For NbN (rock salt), the pressure giving a mean nearest-neighbour distance of 2.2149 Å, within 0.0005 Å, is located through r2SCAN calculations in VASP. The available settings are limited to 0, 1.5, 3 and 4.5 GPa. No other values can be run.

The first run, at 0 GPa, gives 2.2247 Å. Pressure usually brings the atoms closer together. As the value is too high, 3 GPa is the next setting to try. It gives 2.2179 Å. A straight line through the last two runs reaches the target near 4.3 GPa. The nearest available setting, 4.5 GPa, gives 2.2146 Å. That meets the target within the tolerance. The search stops here after three runs.